The task is to determine at which biaxial strain in the (110) plane the density of Sn (diamond) comes to 5.499 g/cm³ within 0.009 g/cm³. Each run is an r2SCAN calculation in VASP 6.6.1. The setting cannot be varied freely here, because results can be obtained at -0.8, 0, +0.8 and +1.6 % and at no other values.

The first run, at +1.6 %, gives 5.445 g/cm³. So far the value is too low. Since stretching a crystal usually lowers its density, the next setting should lie on the side that corrects this, and we therefore try 0 %, which gives 5.565 g/cm³.

If the last two results are joined by a straight line, the target falls at about +0.88 %. We calculate at +0.8 %, the available setting nearest to it, and get 5.505 g/cm³. Since this is close enough to the target of 5.499 g/cm³, no further runs are needed.